**Biaxial strain in the (001) plane required for a target density in Co2Pt4Ge3 (Amm2)**

For Co2Pt4Ge3 (Amm2), the biaxial strain in the (001) plane is varied until the density is within 0.010 g/cm³ of 14.255 g/cm³. The runs use MACE-MPA-0 in MACE 0.3.16. Only the following settings can be computed: -1, -0.5, 0, +0.5 and +1 %.

A first run at +0.5 % yields 14.200 g/cm³. So far the result is too low. It is known that stretching a crystal usually lowers its density. This points to -0.5 % as the next setting, and it gives 14.302 g/cm³.

The last two runs define a straight line that meets the target at about -0.04 %. Running at the nearest available setting, 0 %, gives 14.251 g/cm³. This is within the tolerance, and the search ends here.